### Selection among films that contain hafnium by maximum atomic spin moment

Calculations with PBEsol in the unnamed plane-wave code, performed for one candidate at a time, were used to find which of 12 films that contain hafnium has a maximum atomic spin moment of 0.87 μB, within 0.09 μB. Below, the candidates are listed together with their mean nearest-neighbour distance, taken from earlier calculations.

```json
[
  {"candidate": "Hf2CrCN2(11-20)", "crystal structure": "P3m1", "film": "4.8 Å", "mean nearest-neighbour distance (Å)": 2.03},
  {"candidate": "Sr2HfRuO6(100)", "crystal structure": "I4/m", "film": "8.4 Å", "mean nearest-neighbour distance (Å)": 2.05},
  {"candidate": "HfFeGe(10-10)", "crystal structure": "P-62m", "film": "11.2 Å", "mean nearest-neighbour distance (Å)": 2.51},
  {"candidate": "HfFe6Ge6(10-11)", "crystal structure": "P6/mmm", "film": "3.8 Å", "mean nearest-neighbour distance (Å)": 2.37},
  {"candidate": "HfVSe4(001)", "crystal structure": "P2_1/c", "film": "6.0 Å", "mean nearest-neighbour distance (Å)": 2.40},
  {"candidate": "Hf2VSi3C6(11-20)", "crystal structure": "–", "film": "10 Å, V at the surface", "mean nearest-neighbour distance (Å)": 1.91},
  {"candidate": "Hf2V2SO7(010)", "crystal structure": "–", "film": "13 Å, S at the surface", "mean nearest-neighbour distance (Å)": 1.98},
  {"candidate": "HfMnGe(10-10)", "crystal structure": "P-62m", "film": "22.6 Å", "mean nearest-neighbour distance (Å)": 2.55},
  {"candidate": "Hf2Mn5Pd3Ge5(10-10)", "crystal structure": "–", "film": "10 Å, Hf at the surface", "mean nearest-neighbour distance (Å)": 2.58},
  {"candidate": "HfVO4(001)", "crystal structure": "P2_1", "film": "9.9 Å", "mean nearest-neighbour distance (Å)": 1.95},
  {"candidate": "Hf3TiTa2Si4(100)", "crystal structure": "–", "film": "14 Å, Ti at the surface", "mean nearest-neighbour distance (Å)": 2.55},
  {"candidate": "Hf2V2SeO7(010)", "crystal structure": "–", "film": "13 Å, Se at the surface", "mean nearest-neighbour distance (Å)": 1.99}
]
```

Earlier results for films that contain hafnium show that those with a larger mean nearest-neighbour distance mostly have a larger maximum atomic spin moment, and this trend guided the choice of candidates. The first candidate, HfFeGe(10-10), gives a maximum atomic spin moment of 2.00 μB. With the value above the target, we turned to Sr2HfRuO6(100), whose mean nearest-neighbour distance is smaller at 2.05 Å, giving 1.00 μB. Assuming a linear relation between the last two points, the target corresponds to a mean nearest-neighbour distance of roughly 1.99 Å. Among the candidates left, Hf2V2SeO7(010) is closest at 1.99 Å, and it yields 1.08 μB. Contrary to expectation, Hf2V2SeO7(010) brought the result further away. Other factors besides the mean nearest-neighbour distance play a role, and the search goes on. Being too high, the value calls for a smaller mean nearest-neighbour distance. For HfVO4(001), with 1.95 Å, the result is 0.86 μB. Accordingly, this is the crystal being sought, found after four runs.